Finding a crystal with a chosen density of states near the Fermi level among crystals of space group I4/mmm that contain mercury

Which of 11 crystals of space group I4/mmm that contain mercury had a density of states near the Fermi level of 0.262 states/eV per atom, within 0.030 states/eV per atom? To find out, we calculated the density of states near the Fermi level of one candidate at a time, using PBEsol in Quantum ESPRESSO. The following table shows the volume per atom for each candidate, taken from earlier calculations.

| candidate | volume per atom (Å³) |
|---|---|
| Hf2Hg | 20.997 |
| La2Hg | 30.096 |
| CaHg2As2 | 24.797 |
| Hg5Te4Se | 26.366 |
| Ba2Hg | 42.602 |
| Hg | 23.899 |
| BaHg2As2 | 25.448 |
| In2Hg | 24.532 |
| SrHg2As2 | 24.444 |
| Sr2Hg | 36.913 |
| Mg2HgO3 | 11.512 |

Among crystals of space group I4/mmm that contain mercury, a larger volume per atom had mostly gone together with a higher density of states near the Fermi level in earlier results. This pattern helped us decide which candidate to try. We began with BaHg2As2 and obtained a density of states near the Fermi level of 0.379 states/eV per atom. The last value was too high, so we looked for a smaller volume per atom. With 23.899 Å³, Hg fit, and it gave 0.244 states/eV per atom. Its result fell within the tolerance of the target, and we ended the search after two runs.